## Finding the biaxial strain in the (10-10) plane for a set mean nearest-neighbour distance in B6P (R-3m)

Runs with CHGNet 0.3.0 in the chgnet package determine the biaxial strain in the (10-10) plane at which B6P (R-3m) has a mean nearest-neighbour distance of 1.7577 Å, within 0.0010 Å. Runs are possible at -2, -1, 0, +1 and +2 % only.

At 0 %, the first calculation gives 1.7680 Å. So far the result is too high, and stretching a crystal usually moves its atoms apart. The next run therefore uses -2 % and yields 1.7543 Å. The target lies between the results at -2 % and 0 %, so the next run uses -1 %, which lies between them. It gives 1.7616 Å. No available setting meets the target of 1.7577 Å. It lies between the results for the neighbouring settings -2 % and -1 %, neither of which comes close enough. The nearer one, -2 %, gives 1.7543 Å, and linear interpolation places the target near -1.5 %.